Target: a volume per atom of 37.27 Å³ (within 0.06 Å³) for RbAu (CsCl type). The biaxial strain in the (001) plane is varied and each setting is calculated with PBE in the unnamed code. The answer is limited to the computed settings, which are 0, +0.75, +1.5 and +2.25 %.

A first calculation at 0 % yields 36.89 Å³.

The current result is too low, and stretching a crystal usually gives it more volume. The search therefore moves to +1.5 %. This gives 37.64 Å³.

Drawing a straight line through the last two runs puts the target near +0.76 %. The closest available setting is +0.75 %, which gives 37.26 Å³.

This is within the tolerance of the target, and the search ends after three runs.